## Dependence of the volume per atom of SnC (zinc blende) on strain along [110] under uniaxial stress

A series of PBEsol calculations with GPAW was used to identify the strain along [110] under uniaxial stress at which the volume per atom of SnC (zinc blende) comes to 15.74 Å³, within 0.01 Å³. Calculations are available only at the following settings: -1.6, -0.8, 0, +0.8 and +1.6 %.

An initial calculation at 0 % yields 15.88 Å³.

Because stretching a crystal usually gives it more volume, a value that is too high indicates on which side the target lies. The next run was therefore made at -0.8 % and yielded 15.81 Å³.

The straight line through the last two points meets the target at roughly -1.60 %. We therefore ran -1.6 %, the nearest available setting, and obtained 15.74 Å³.

With the target of 15.74 Å³ reproduced within the tolerance, the search is complete.